Search over strain along [100] under uniaxial stress for a wanted transverse strain of H4C9N2O (C2/m)

This workflow looks for the strain along [100] under uniaxial stress that brings the transverse strain of H4C9N2O (C2/m) to 0.41 %, allowing a deviation of 0.09 %, and answers the question with SevenNet-0+D3(BJ) calculations in SevenNet. The available settings are -2, -1, +1 and +2 %, and runs at any other setting are not possible.

A first calculation at -1 % yields 0.07 %. The latest result is too low. The next setting is taken from the side indicated by the fact that a crystal that is stretched in one direction usually shrinks across it, so the search proceeds to -2 %, where the value is 0.46 %. This result lies within the tolerance around the target of 0.41 %, so the search stops here after two runs. The runs, when interpolated, put the setting for exactly 0.41 % at roughly -1.87 %.